At which biaxial strain in the (0001) plane does the mean nearest-neighbour distance of Zn3Cd2S5 (R3m) come to 2.3721 Å, to within 0.0010 Å? Calculations with Stillinger-Weber in LAMMPS 22 Jul 2025 are used to answer this. Calculations are available only at the following settings: 0, +1.2, +2.4 and +3.6 %.

At +1.2 %, the initial calculation yields 2.3786 Å. So far the result is too high. It is known that stretching a crystal usually moves its atoms apart. The search therefore moves to 0 %, which yields 2.3718 Å. This is close enough to the target of 2.3721 Å to satisfy the tolerance. The search therefore ends, having required two runs. An interpolation between the calculated points places the exact value of 2.3721 Å at roughly +0.05 %.